**A search for a wanted ionisation energy among films that contain cadmium**

We search 11 films that contain cadmium for one with an ionisation energy of 6.0 eV. A deviation of up to 0.1 eV is accepted. Each candidate is calculated in turn with LDA in SIESTA.

For each candidate, earlier calculations provide the mean nearest-neighbour distance. The table collects these values.

| candidate | crystal structure | film | mean nearest-neighbour distance (Å) |
|---|---|---|---|
| Cd3Br4F2(100) | I4/mmm | 4.0 Å | 2.35 |
| Zn3Cd2F10(001) | – | 8 Å, Cd at the surface | 2.01 |
| CdS(110) | zinc blende | 10.3 Å | 2.47 |
| CdGe2Te3(11-20) | – | 13 Å, Cd at the surface | 2.78 |
| CdTe(110) | – | 9 Å, Te at the surface | 2.75 |
| SrCdF4(11-20) | R-3m | 7.9 Å | 2.28 |
| Zn2CdHg3Te6(010) | Cm | 20.1 Å | 2.68 |
| Cd2TeSe(11-20) | P3m1 | 4.4 Å | 2.61 |
| MgCdTe2(11-20) | P3m1 | 11.4 Å | 2.75 |
| Cd2TeS(110) | – | 9 Å, S at the surface | 2.57 |
| BaCd2Sb2(10-11) | – | 7 Å, Ba at the surface | 2.91 |

Earlier results for films that contain cadmium show a pattern. Those with a larger mean nearest-neighbour distance mostly have a lower ionisation energy. This guides our choice among them.

First, MgCdTe2(11-20) is calculated. Its ionisation energy is 5.7 eV. The value lies below the target. So the next candidate should have a smaller mean nearest-neighbour distance. We take Zn2CdHg3Te6(010), whose mean nearest-neighbour distance is 2.68 Å. The result is 5.1 eV. The value for Zn2CdHg3Te6(010) went away from the target. This contradicts the rule of thumb. The mean nearest-neighbour distance is only part of the picture. The search goes on from here. Since the result is too low, the next candidate has a smaller mean nearest-neighbour distance. It is Cd3Br4F2(100), whose mean nearest-neighbour distance is 2.35 Å. The calculation gives 6.3 eV. A linear estimate from the last two results points to a mean nearest-neighbour distance of about 2.43 Å. The closest remaining candidate is CdS(110), with 2.47 Å. Its result is 6.0 eV. This crystal meets the target within the tolerance. No further candidates are needed.